The task is to find, among 13 crystals of space group Cm, a crystal with an estimated Vickers hardness of 9.2 GPa within 0.2 GPa. We calculate one candidate after another with MACE-MPA-0, using MACE. The table below lists the mean nearest-neighbour distance for each candidate, taken from earlier calculations.

```
candidate,mean nearest-neighbour distance (Å)
Ga2In4Sb2AsP3,2.55
GaIn2N3,2.06
Al4SbAsP2,2.42
Al3Ga2As3P2,2.41
Si5Ge6Sn,2.43
AlGa4Sb2As3,2.53
Al3In2As4P,2.47
Si2Ge3Sn,2.44
Si5Ge3C2,2.11
Al4GaAsP4,2.38
GaB5Sb2As4,2.14
AlGa4InN6,1.95
In6Sb5As,2.80
```

Earlier results for crystals of space group Cm show that those with a larger mean nearest-neighbour distance mostly have a lower estimated Vickers hardness. I use this to guide the choice. We start with Si5Ge6Sn, whose estimated Vickers hardness comes out at 5.4 GPa. With the result below the target, we turn to a smaller mean nearest-neighbour distance. The candidate GaB5Sb2As4 has a mean nearest-neighbour distance of 2.14 Å and gives 7.0 GPa. The value falls short of the target. We therefore try AlGa4InN6, which has a smaller mean nearest-neighbour distance of 1.95 Å, and obtain 14.2 GPa. From a linear estimate based on the last two results, we expect the target near a mean nearest-neighbour distance of 2.08 Å. The nearest remaining candidate is GaIn2N3, at 2.06 Å, which yields 9.3 GPa. The result falls within the tolerance, so this is the crystal the search is after.